This part of the work searches over biaxial strain in the (001) plane for Si5GeN8 (Pm) until its band gap matches 3.711 eV to within 0.040 eV, using PBE calculations in Quantum ESPRESSO 7.5. Runs are only possible at 0, +1.5, +3 and +4.5 %.

First up is the run at 0 %, which gives 3.934 eV. A value that is too high from the very end of the range narrows things down to one side. Our next run therefore used +3 %, and it returned 3.432 eV.

The linear estimate from the two most recent runs is about +1.3 %, so we went to the nearest available setting, +1.5 %. That gives 3.710 eV. With that inside the tolerance, we can stop. The search used three runs altogether.